# Selecting from crystals of space group P-4m2 by minimum optical phonon frequency

Using UPET 0.3.1 with PET-OMat-S, we calculate the minimum optical phonon frequency of 13 crystals of space group P-4m2, one at a time, until one reaches 84.4 cm⁻¹ within 2.0 cm⁻¹.

Earlier calculations provide the following bulk moduli for the candidates.

| candidate | bulk modulus (GPa) |
|---|---|
| FeNi3PtIr3 | 205.47 |
| Zn2TeS | 51.60 |
| Lu2FeRuSi2 | 103.52 |
| GePb4C3 | 63.52 |
| Co4Ni3W | 207.02 |
| Y2AgAuSb4 | 67.38 |
| TaPt2Mo5 | 239.86 |
| Ti3C2F | 139.92 |
| Mg3CdO4 | 107.58 |
| TiV3W8 | 211.03 |
| Mg4TeSeS2 | 45.36 |
| Y3V3Tl2C2 | 84.10 |
| V3Ga2Fe3N2 | 150.66 |

Earlier results for crystals of space group P-4m2 show that those with a higher bulk modulus mostly have a higher minimum optical phonon frequency, which guides our choice among them. Y2AgAuSb4 comes first, and its minimum optical phonon frequency is 43.6 cm⁻¹. The result is below the target. Next is V3Ga2Fe3N2, with a higher bulk modulus of 150.66 GPa, giving 84.0 cm⁻¹. This crystal is the one we were looking for, and the search ends here after two runs.